Sought is the thickness of a film with (10-10) faces that brings the band gap of HgTe (wurtzite) to 1.1 eV, to within 0.1 eV, as calculated with PBEsol+D3 in SIESTA 5.4.2. The setting must be one of 4, 8, 12 and 16 Å, as no other runs are possible.

Starting at 12 Å, the result is 0.9 eV. Too low so far. A second run at 4 Å, needed to see the direction, gives 1.5 eV.

The target lies between the results at 4 Å and 12 Å, so 8 Å, between the two, comes next and gives 1.1 eV. The search therefore ends here, after three runs, with a result close enough to 1.1 eV.

Each run mentioned above appears in the following table, in the order it was made.

```
thickness (Å)  band gap (eV)
12                       0.9
4                        1.5
8                        1.1
```